# Locating the strain along the line at right angles to a shortest lattice vector under uniaxial stress that gives GeSnS4 (single layer) a chosen minimum direct gap

This brief seeks the strain along the line at right angles to a shortest lattice vector under uniaxial stress that brings the minimum direct gap of GeSnS4 (single layer) to 1.201 eV within 0.008 eV, using WC in PySCF. All structures were relaxed with PBE before these calculations. Runs can be performed only at -2, -1, 0, +1 and +2 %.

First run: 1.179 eV at 0 %. As the value is too low and the direction is not yet known, the next run is at −1 %. It yields 1.117 eV.

Reversing direction, the next run at +2 % returns 1.249 eV. Drawing a straight line through the last two results gives about +0.9 %, so the next run is at +1 %, the nearest setting. It gives 1.221 eV. The target of 1.201 eV sits between the results for 0 % and +1 %, two neighbouring settings, and neither is close enough. +1 % gives the nearer value, 1.221 eV. A linear fit between the two suggests about +0.5 %.